Which strain along [0001] under uniaxial stress gives Li2TiWO6 (R3) a uniaxial stress of -5.0 GPa, within 0.5 GPa, is the question here, and calculations with PBE in VASP 6.6.1 settle it. Runs are available at -2.4, -1.2, +1.2 and +2.4 % and at no other settings.

The first run, at +2.4 %, gives 4.5 GPa. The current result is too high, and more stretching needs more tensile stress. The next run therefore uses -1.2 % and yields -2.3 GPa. Drawing a straight line through the two latest results puts the target near -2.6 %. At -2.4 %, the closest setting on offer, the result is -4.7 GPa. This value, -4.7 GPa at -2.4 %, meets the target, and the search stops.